The aim was to find which of 13 crystals of space group C2/m has a minimum direct gap of 3.84 eV, within 0.10 eV. Candidates were calculated one after another using r2SCAN in GPAW.

The following table lists the mean atomic mass, which is known for every candidate.

```
candidate    mean atomic mass (u)
HfNbO4                      55.90
Mg3Zn2Pb3S8                 67.61
AlGaSe3                     66.72
Mg5Te3Se2                   66.23
Pb4TeSe2S                  143.30
WPb2O5                      84.78
In4SiO8                     47.34
Al2Sn2O7                    36.67
HfTiO4                      48.39
Sr2SO5                      35.91
Cd2GeSn2O8                  50.99
Y2Sc2AlN5                   36.47
ScAl5N6                     21.99
```

The search is guided by a trend seen in earlier results for crystals of space group C2/m. In these, a higher mean atomic mass is mostly accompanied by a smaller minimum direct gap.

We started with Mg5Te3Se2, which gave 1.52 eV.

Since the value was below the target, we chose a crystal with a lower mean atomic mass. The choice was Sr2SO5, at 35.91 u, which gave 3.56 eV.

The last result fell short of the target. We therefore moved to a lower mean atomic mass and calculated ScAl5N6 (21.99 u), obtaining 3.76 eV.

It is therefore the crystal that was looked for. The search required three runs.